# Tuning the band gap of InBiSe3 (single layer) by biaxial strain in its plane

Calculations with PBEsol, carried out in GPAW, are used to find the biaxial strain in its plane that brings the band gap of InBiSe3 (single layer) to 0.946 eV, within 0.020 eV. Calculations are available only at the following settings: 0, +0.75, +1.5 and +3 %.

The first run, at +0.75 %, gives 1.034 eV.

Too high, and with only one point the trend is unknown. A run at +3 % gives 0.910 eV.

With the target bracketed by +0.75 % and +3 %, a run at +1.5 % follows and yields 0.994 eV.

No setting meets the target. Neighbouring settings +1.5 % and +3 % give results on either side of 0.946 eV, both outside the tolerance. Of the two, +3 % comes closest with 0.910 eV, and a linear interpolation places the target at about +2.36 %.

The runs described above are listed below in the order in which they were made.

```
strain (%)	band gap (eV)
0.75	1.034
3	0.910
1.5	0.994
```